**Locating a crystal of required minimum direct gap among crystals that contain silicon**

A crystal is sought among 12 crystals that contain silicon whose minimum direct gap lies within 0.10 eV of 1.06 eV. The candidates are calculated in turn with AK13, run in VASP. The structures used here come from an earlier relaxation with r2SCAN. The mean atomic mass of each candidate is known beforehand. The values are:

| candidate | mean atomic mass (u) |
|---|---|
| Si7Sn (Pmm2) | 39.41 |
| Si7Ge (Pmm2) | 33.65 |
| CdSiO3 (R-3) | 37.70 |
| SiC (zinc blende) | 20.05 |
| Si7C (Pmm2) | 26.08 |
| CdCu2SiTe3Se (Cm) | 91.17 |
| CdCuAgSiS4 (I-4) | 55.02 |
| SiC (P4_2/mnm) | 20.05 |
| SiC (R3m) | 20.05 |
| SiC (P6_3mc) | 20.05 |
| SiGe (zinc blende) | 50.36 |
| NaCdAgSiS4 (I-4) | 49.95 |

For crystals that contain silicon, earlier results suggest that a higher mean atomic mass usually comes with a smaller minimum direct gap, so the choice follows that trend.

1. The search begins with Si7Ge, and the result is 1.68 eV.
2. The result is above the target. The next candidate should have a higher mean atomic mass, and CdSiO3 (mean atomic mass 37.70 u) gives 3.67 eV.
3. The result for CdSiO3 departs from the expected trend and takes the value away from the target, so the mean atomic mass cannot be all that matters. The search continues. Since the value exceeds the target, we turn to a crystal with a higher mean atomic mass, CdCu2SiTe3Se (91.17 u). Its result is 1.04 eV.

The search ends here after three runs: this crystal meets the target.